## Selecting among crystals that contain manganese by mean nearest-neighbour distance

Among 12 crystals that contain manganese, we searched for one with a mean nearest-neighbour distance of 2.5564 Å, within 0.0300 Å, calculating the mean nearest-neighbour distance with PBE in VASP for one candidate at a time.

The following table contains the mean atomic mass of all candidates, which was known in advance.

```
candidate            mean atomic mass (u)
ScMn2Sb2 (P-3m1)                    79.67
NbMn2Al (Heusler)                   57.44
MnAlNi (P6_3/mmc)                   46.87
LiMnO2 (P-1)                        23.47
La2VMnO6 (P4/mmm)                   47.97
Mn3GaFe3Ge (P4mm)                   59.34
TmMn2B2C (I4/mmm)                   52.07
Sc2MnS4Cl2 (I4/mmm)                 38.22
MnPtO2 (P4/mmm)                     70.50
MnNi2Ge (Heusler)                   61.24
MnRu (Cmmm)                         78.00
Mn2Ni3Pd3N2 (P4mm)                  63.32
```

Earlier results for crystals that contain manganese showed that those with a higher mean atomic mass mostly had a larger mean nearest-neighbour distance. This trend guided the choice of candidates. The search started with LiMnO2 and obtained 1.9574 Å. The value lay below the target, and the search moved to a higher mean atomic mass. The candidate Mn3GaFe3Ge, with a mean atomic mass of 59.34 u, gave 2.5636 Å. The result met the target of 2.5564 Å within the tolerance, and this crystal was taken as the one sought.